The question is this. At which share of Zn replaced by Cd does the density of MgZnTe2 (P3m1) reach 4.74 g/cm³, within 0.01 g/cm³? Calculations with PBEsol in the unnamed plane-wave code will answer it. The choice of setting is limited. A run can be made at 0, 33.3, 66.7 and 100 % only.

We begin at 100 %. The result is 4.82 g/cm³.

The value from the first run is too high. That run used the outermost setting, so nothing lies further in that direction. We therefore turn to 33.3 %, and obtain 4.74 g/cm³.

The result is close enough to 4.74 g/cm³. The search is complete after two runs.